The aim here is to identify, among 9 crystals of space group I-42m, a crystal whose elastic constant C33 equals 67 GPa within 10 GPa. Candidates are calculated one after another with MACE-MPA-0+D3(BJ) in MACE.

The mean nearest-neighbour distance of each candidate is known from earlier calculations and is listed below.

| candidate | mean nearest-neighbour distance (Å) |
|---|---|
| Hf2TiSnO8 | 1.985 |
| Zr2GeSnO8 | 1.965 |
| Ag2HgSiTe4 | 2.633 |
| AlCd2AgTe4 | 2.700 |
| LiAlCd2Te4 | 2.688 |
| Au2HgSiTe4 | 2.632 |
| KYSi2O6 | 1.940 |
| LiMg2AlSe4 | 2.456 |
| Cu2HgSiTe4 | 2.591 |

In earlier results for crystals of space group I-42m, the mean nearest-neighbour distance and the elastic constant C33 mostly move in opposite directions, those with a larger mean nearest-neighbour distance having a lower elastic constant C33. This serves as a guide to the choice.

The first candidate is LiAlCd2Te4, for which the elastic constant C33 comes out as 43 GPa.

The result lies below the target. A candidate with a smaller mean nearest-neighbour distance is therefore selected, namely Au2HgSiTe4, at 2.632 Å, and its calculation yields 51 GPa.

The last two results, joined by a straight line, point to a mean nearest-neighbour distance of about 2.520 Å. This is best matched among the remaining candidates by LiMg2AlSe4 (2.456 Å), for which the value is 65 GPa.

The result matches the target of 67 GPa, so this crystal is the one sought.